# How the biaxial strain in the (001) plane sets the minimum direct gap of Cs2ScTlCl6 (Fm-3m)

To find the biaxial strain in the (001) plane for which the minimum direct gap of Cs2ScTlCl6 (Fm-3m) equals 3.343 eV within 0.009 eV, we run a series of PBEsol calculations in VASP. We can run calculations at -0.8, 0, +0.8 and +1.6 %, and at no other settings.

We start at −0.8 %, which gives 3.218 eV. With the first run already at an end of the range and its value too low, there was just one direction left to go. Moving that way to 0 % gave 3.281 eV. From a linear estimate based on the last two runs, the target lies at about +0.79 %. Running at +0.8 %, the nearest available setting, yields 3.338 eV. The result falls within the tolerance, which completes the search in three runs.